### Density of states near the Fermi level of VIr (Cmmm) as a function of share of V replaced by W

This part of the data set records a search for the share of V replaced by W that brings the density of states near the Fermi level of VIr (Cmmm) to 0.464 states/eV per atom, to within 0.030 states/eV per atom, using calculations with HISS in the unnamed plane-wave code. The geometries come from an earlier relaxation with r2SCAN and were kept as they were for the present calculations. Calculations in this data set can be run only at 0, 25, 50, 75 and 100 %, and no intermediate settings are available.

At 100 %, the starting point, the calculation yields 0.535 states/eV per atom. The search began at one end of the settings, where the result turned out too high. Only one direction was left open after that, and the following run, at 75 %, gave 0.408 states/eV per atom. Although the target of 0.464 states/eV per atom lies between the results of 75 % and 100 %, which are neighbours among the available settings, neither result is within the tolerance, so no setting was found. Of the two, 75 % is closer, at 0.408 states/eV per atom, and a straight line through both results reaches the target near 86 %.